### Determination of the thickness of a film with (11-20) faces that sets the mean nearest-neighbour distance of MoC (WC type)

Question: at which thickness of a film with (11-20) faces does the mean nearest-neighbour distance of MoC (WC type) reach 2.1154 Å, within 0.0030 Å? Calculations with PBEsol in GPAW 26.7.0 are used to answer it. Only the settings 4.3, 5.8, 7.2 and 8.7 Å are accessible to the calculations.

Run 1 is made at 4.3 Å. Result: 2.0605 Å. Because the starting setting lies at the edge of the range and its result is too low, the remaining settings all lie on one side. Of these, 5.8 Å is run next and yields 2.0778 Å.

The previous step went the right way but fell short. At 7.2 Å, further along, the result is 2.1017 Å. The last step moved the value in the right direction but not far enough. The next run goes further, to 8.7 Å, and gives 2.1139 Å. With this result inside the tolerance of the target, the search is complete.